We seek the share of Cd replaced by Hg at which the mean nearest-neighbour distance of CdS (wurtzite) equals 2.544 Å to within 0.001 Å. The calculations use r2SCAN as implemented in the unnamed plane-wave code. Runs are limited to 0, 33.3, 66.7, 83.3 and 100 %, and no intermediate settings are available.

The first run, at 100 %, gives 2.565 Å.

A value that is too high at the outermost setting leaves only one direction for the search. The next run therefore used 83.3 %, and the value obtained was 2.556 Å.

From the last two runs, a linear estimate puts the target at roughly 61 %. The run at 66.7 %, the nearest available setting, gives 2.551 Å.

Drawing a straight line through the two most recent points gives about 43 % for the target. The closest setting we can use is 33.3 %, and it yields 2.547 Å.

A linear estimate from the last two results places the target near 8 %. We therefore run at 0 %, the closest available setting, and obtain 2.544 Å.

This agrees with the target of 2.544 Å within the tolerance, and the search ends after five runs.